### Locating a target surface energy among films with (110) faces

Among 10 films with (110) faces, one with a surface energy of 0.903 J/m² to within 0.070 J/m² is sought. Each candidate in turn is calculated with PET-MAD-S 1.6+D3(BJ) in UPET 0.3.1.

From earlier calculations, the mean nearest-neighbour distances of the candidates are as follows.

```json
[
  {"candidate": "ScAlN2(110)", "crystal structure": "P4/mmm", "film": "10.7 Å", "mean nearest-neighbour distance (Å)": 2.076},
  {"candidate": "Sc3Al2N5(110)", "crystal structure": "I4/mmm", "film": "6.5 Å", "mean nearest-neighbour distance (Å)": 2.051},
  {"candidate": "KF(110)", "crystal structure": "rock salt", "film": "16.9 Å", "mean nearest-neighbour distance (Å)": 2.607},
  {"candidate": "AgCl(110)", "crystal structure": "rock salt", "film": "9.6 Å", "mean nearest-neighbour distance (Å)": 2.698},
  {"candidate": "SrB6(110)", "crystal structure": "Pm-3m", "film": "11.8 Å", "mean nearest-neighbour distance (Å)": 1.861},
  {"candidate": "GaAs(110)", "crystal structure": "zinc blende", "film": "4.0 Å", "mean nearest-neighbour distance (Å)": 2.402},
  {"candidate": "InAlN2(110)", "crystal structure": "I-42d", "film": "8.3 Å", "mean nearest-neighbour distance (Å)": 1.908},
  {"candidate": "InAgSe2(110)", "crystal structure": "I-42d", "film": "13.1 Å", "mean nearest-neighbour distance (Å)": 2.575},
  {"candidate": "GaP(110)", "crystal structure": "zinc blende", "film": "3.8 Å", "mean nearest-neighbour distance (Å)": 2.288},
  {"candidate": "HgSe(110)", "crystal structure": "zinc blende", "film": "10.9 Å", "mean nearest-neighbour distance (Å)": 2.625}
]
```

Among films with (110) faces, a larger mean nearest-neighbour distance has mostly gone together with a lower surface energy in earlier results, and the choice of candidates follows this trend. The search starts with Sc3Al2N5(110), which gives 1.578 J/m². This is too high, so a crystal with a larger mean nearest-neighbour distance comes next: GaP(110), with a mean nearest-neighbour distance of 2.288 Å. It gives 0.859 J/m². This crystal meets the target, and the search ends after two runs.